# Picking one of the films with (11-20) faces to match a surface energy

Calculations with PET-OMAD-S+D3(BJ) in UPET, done one candidate at a time, were used to find which of 13 films with (11-20) faces has a surface energy of 0.807 J/m², within 0.040 J/m².

Each candidate already has a calculated mean nearest-neighbour distance from earlier work. These are the values:

| candidate | crystal structure | film | mean nearest-neighbour distance (Å) |
|---|---|---|---|
| NaNbSe2(11-20) | P6_3/mmc | 8.8 Å | 2.5931 |
| Ga2BSbAs2(11-20) | P3m1 | 9.7 Å | 2.2568 |
| In2S3(11-20) | R-3 | 9.7 Å | 2.4635 |
| Ga2InAs2P(11-20) | P3m1 | 6.1 Å | 2.4117 |
| SrIn2P2(11-20) | P6_3/mmc | 4.1 Å | 2.5790 |
| AlBN2(11-20) | P3m1 | 7.1 Å | 1.5891 |
| GaBPN(11-20) | R3m | 8.0 Å | 1.7087 |
| AlGeP(11-20) | P3m1 | 7.8 Å | 2.3473 |
| Al4InP5(11-20) | R3m | 5.9 Å | 2.3470 |
| Al2InP3(11-20) | P3m1 | 4.0 Å | 2.3326 |
| GaInN2(11-20) | P3m1 | 8.5 Å | 1.9527 |
| Al2AsP(11-20) | R3m | 9.9 Å | 2.3548 |
| GaAlSb2(11-20) | R3m | 6.5 Å | 2.6291 |

Earlier results for films with (11-20) faces show that those with a larger mean nearest-neighbour distance mostly have a lower surface energy. That guides the choice here.

I started with GaInN2(11-20). Result: 1.752 J/m². Too high, so next a crystal with a larger mean nearest-neighbour distance: GaAlSb2(11-20) (2.6291 Å), which gives 0.820 J/m². That is close enough to 0.807 J/m² to be within the tolerance, so this crystal is the one sought.